Among 13 crystals that contain ruthenium, a crystal with a density of states near the Fermi level of 0.99 states/eV per atom is sought, with a tolerance of 0.04 states/eV per atom. Each candidate is calculated in turn, using LDA in Quantum ESPRESSO. The structures were not relaxed at the level used here. They were relaxed beforehand with PBE. For all candidates, the mean atomic mass is known in advance. It is listed in the following table.

```json
[
  {"candidate": "PtRu4", "structure": "P-3m1", "mean atomic mass (u)": 119.9},
  {"candidate": "NbAlRu2", "structure": "P4/mmm", "mean atomic mass (u)": 80.5},
  {"candidate": "ZrRu2Mo", "structure": "P4/mmm", "mean atomic mass (u)": 97.3},
  {"candidate": "Nb2AgRu3", "structure": "R-3m", "mean atomic mass (u)": 99.5},
  {"candidate": "CoNiRuSi6", "structure": "I4mm", "mean atomic mass (u)": 43.0},
  {"candidate": "CoNiRuSi6", "structure": "Imm2", "mean atomic mass (u)": 43.0},
  {"candidate": "CoRu", "structure": "C2/m", "mean atomic mass (u)": 80.0},
  {"candidate": "Sr2TiRuO6", "structure": "P4/mmm", "mean atomic mass (u)": 42.0},
  {"candidate": "RuWCN", "structure": "Pmm2", "mean atomic mass (u)": 77.7},
  {"candidate": "Ta2Co3Ru3", "structure": "Pmmm", "mean atomic mass (u)": 105.2},
  {"candidate": "BaSrRu2O6", "structure": "Imm2", "mean atomic mass (u)": 52.3},
  {"candidate": "ZrRu2W", "structure": "P4/mmm", "mean atomic mass (u)": 119.3},
  {"candidate": "NbRuN2", "structure": "P4/mmm", "mean atomic mass (u)": 55.5}
]
```

Within crystals that contain ruthenium, earlier results show a trend. Those whose mean atomic mass is higher mostly have a density of states near the Fermi level that is higher. This trend guides which candidate is taken next. The search starts with NbAlRu2, which gives 0.32 states/eV per atom. A result that is too low calls for a higher mean atomic mass. The candidate PtRu4 has 119.9 u. It yields 0.98 states/eV per atom. The target was 0.99 states/eV per atom, and this result lies within the tolerance. This crystal is therefore the one that was sought.